# Finding a target mean nearest-neighbour distance among crystals that contain oxygen

The aim is to find, among 14 crystals that contain oxygen, one with a mean nearest-neighbour distance of 2.1442 Å, within 0.0200 Å. Candidates are calculated one by one with PBEsol in VASP.

For all candidates, the mean atomic mass is known beforehand:

```
candidate    structure  mean atomic mass (u)
LaAlO3          I4/mcm                 42.78
Na6BiSbO8           P2                 37.29
YScAl2O6          Imm2                 28.38
YTi2AgO6        Pmn2_1                 38.85
Ti3SbO2          P-3m1                 49.56
LaScRuBiO6          R3                 58.99
KYO2              R-3m                 40.00
LaCuSO          P4/nmm                 62.63
Sr2Cu3Cl2O4     I4/mmm                 45.52
KZn2BCl2O3         R32                 33.28
LiInPb2O6        P-31m                 63.22
CaSn2PbO6          R3m                 58.07
La2CoO4           Cmce                 57.25
KCuO2             Cmcm                 33.66
```

Among crystals that contain oxygen, a higher mean atomic mass mostly goes with a larger mean nearest-neighbour distance, according to earlier results. The search uses this.

Run 1 is Sr2Cu3Cl2O4. Its mean nearest-neighbour distance is 2.2477 Å. To bring the value down, Na6BiSbO8 is taken next, with a lower mean atomic mass of 37.29 u. It gives 2.1434 Å. It matches the target of 2.1442 Å. Search complete after two runs.